The question for this entry: at which biaxial strain in the (0001) plane does the volume per atom of Zr2AlN (P6_3/mmc) reach 16.63 Å³, within 0.03 Å³? We answer it with PET-MAD-S 1.6 calculations in UPET. Runs are possible only at 0, +0.8, +1.6 and +2.4 %.

The first run, at +2.4 %, gives 16.98 Å³. The value so far is too high. Since stretching a crystal usually gives it more volume, the next setting to try is +0.8 %, which gives 16.61 Å³. 16.61 Å³ at +0.8 % meets the target of 16.63 Å³, so we stop here after two runs.